Which biaxial strain in the (110) plane brings the in-plane stress of CdTe (rock salt) to 1.224 GPa, within 0.100 GPa? Calculations with HSE06, carried out in VASP, settle this. Only the settings -1.5, -0.75, +0.75 and +1.5 % can be computed.

We begin at -0.75 %. The result is -0.668 GPa.
The current value is too low. Since more stretching needs more tensile stress, the setting should move accordingly. The next run uses +1.5 %. Its value is 1.218 GPa.
With this result the target is met within the tolerance. In total the search took two runs.